The aim is to identify, from 10 crystals of space group Cm that contain sulfur, a crystal whose band gap equals 1.5 eV with a tolerance of 0.1 eV. Candidates are calculated one after another with GFN1-xTB in tblite. Prior to these calculations, all structures were relaxed using PBE+D3(BJ).

The table below lists the previously known mean atomic mass of each candidate.

```
candidate	mean atomic mass (u)
ReW2MoS8	76
ReMo3Se2S6	69
Mo4TeSe4S3	77
WMoSe3S	91
WMo2Se2S4	74
ReMo3Se3S5	73
W4SeS7	87
WMoSeS3	76
MoSeS	69
Nb2WMoS8	60
```

Previous results for crystals of space group Cm that contain sulfur reveal a positive correlation: those with a higher mean atomic mass mostly exhibit a larger band gap. This informs the order of evaluation.

The first candidate, MoSeS, gives a band gap of 1.3 eV. With the value too low, a higher mean atomic mass is sought, and ReMo3Se3S5 (73 u) is selected. It returns 0.0 eV. Contrary to expectation, ReMo3Se3S5 takes the result further from the target. The mean atomic mass is thus not all that matters, and the search proceeds. With the value too low, a higher mean atomic mass is sought, and WMoSe3S (91 u) is selected. It returns 1.5 eV. Agreement with 1.5 eV is achieved within the tolerance, identifying this crystal as the one sought.